Searching crystals of space group P3m1 that contain carbon for a given elastic constant C33

Out of 8 crystals of space group P3m1 that contain carbon, which one has an elastic constant C33 of 506.4 GPa, to within 10.0 GPa? I calculated the candidates one by one with MACE-MPA-0+D3(BJ) in MACE. The table below lists the volume per atom of each candidate, as known from earlier calculations.

| candidate | volume per atom (Å³) |
|---|---|
| Si4SnC5 | 11.4 |
| Si5SnC6 | 11.2 |
| InSiCN | 12.5 |
| Si7SnC8 | 11.0 |
| GePbCO | 15.7 |
| AlSiCN | 10.4 |
| BaGeCO | 17.8 |
| Al2CS | 15.2 |

Earlier results for crystals of space group P3m1 that contain carbon suggest that a larger volume per atom usually goes with a lower elastic constant C33, and we use that to guide the choice.

Starting with Al2CS, the calculated elastic constant C33 is 190.9 GPa.

This is too low. Going to a smaller volume per atom leads to AlSiCN, at 10.4 Å³, which gives 505.7 GPa.

So this is the one, and the search ends after two runs.